Which of 14 crystals that contain phosphorus had an effective electron mass of 0.087 mₑ, within 0.010 mₑ? To find out, we calculated the effective electron mass of one candidate at a time, using LAK in VASP.

The following table shows the band gap for each candidate, taken from earlier calculations.

| candidate | structure | band gap (eV) |
|---|---|---|
| Al4AsP3 | P-43m | 2.06 |
| GaBP2 | P-4m2 | 1.10 |
| Ga4As3P | Cm | 1.30 |
| Al3SbAsP | P3m1 | 1.12 |
| Ga5As4P | I-4m2 | 1.27 |
| Al2In3P5 | I-4m2 | 2.05 |
| In3BAs2P2 | Pmm2 | 0.47 |
| In4As3P | Cm | 0.50 |
| In4SbP3 | P-43m | 0.57 |
| NbPO5 | C2/c | 3.37 |
| GaInP2 | P-4m2 | 1.64 |
| In5As4P | I-4m2 | 0.44 |
| CsSnP | P6_3mc | 0.87 |
| GaP | wurtzite | 2.11 |

From earlier results we knew that, for crystals that contain phosphorus, the effective electron mass mostly rose with the band gap. So when we needed a larger effective electron mass, we looked at candidates with a larger band gap.

The search started with Al4AsP3. The calculation gave 0.322 mₑ. The result was above the target. We therefore picked Ga5As4P, with a smaller band gap of 1.27 eV, and got 0.071 mₑ. From a linear estimate through the last two points, the target lay near a band gap of 1.32 eV. The nearest candidate left was Ga4As3P, with 1.30 eV. Its result was 0.089 mₑ. This was the crystal we had been looking for, so the search stopped here.